The search concerns 10 crystals of space group P-6m2 that contain rhenium. The aim is to find one with a density of 18.2 g/cm³ ± 0.1 g/cm³, calculating the candidates one at a time with LDA in SIESTA. The mean atomic mass of each candidate is already known and is listed below.

```json
[
  {"candidate": "ReWS4", "mean atomic mass (u)": 83.05},
  {"candidate": "ReMoP2Cl2", "mean atomic mass (u)": 69.17},
  {"candidate": "ReWTe2S2", "mean atomic mass (u)": 114.89},
  {"candidate": "ReMoTe4", "mean atomic mass (u)": 132.09},
  {"candidate": "TaReS4", "mean atomic mass (u)": 82.57},
  {"candidate": "NbReMo2S8", "mean atomic mass (u)": 60.62},
  {"candidate": "VReTe2S2", "mean atomic mass (u)": 92.75},
  {"candidate": "ReMoS4", "mean atomic mass (u)": 68.40},
  {"candidate": "Co3Pt2Re3", "mean atomic mass (u)": 140.70},
  {"candidate": "ReMoSe4", "mean atomic mass (u)": 99.67}
]
```

Earlier results for crystals of space group P-6m2 that contain rhenium show that those with a higher mean atomic mass mostly have a higher density. This guides the choice.

The first candidate is NbReMo2S8. Its density comes out as 5.9 g/cm³. To raise the value, a candidate with a higher mean atomic mass is taken: Co3Pt2Re3, at 140.70 u. The result is 18.2 g/cm³. This is the crystal sought. The search ends after two runs.